Finding the biaxial strain in its plane that gives BiAsTeSe2 (single layer) the wanted band gap

The band gap of BiAsTeSe2 (single layer) depends on the biaxial strain in its plane. Target: 1.39 eV, tolerance 0.02 eV. Each run is an HSE03 calculation in VASP. The crystal structures were relaxed beforehand with PBE. The calculations cover -2, -1, 0, +1 and +2 %. No other settings are available.

At +2 %, the first calculation gives 1.06 eV. Run one was made at an extreme setting and came out too low. That leaves settings on one side only. 0 % is next, with a result of 1.23 eV. A straight line through the last two runs reaches the target at about -1.9 %. The nearest available setting is -2 %. It gives 1.39 eV. The result is close enough to 1.39 eV. The search ends here, after three runs.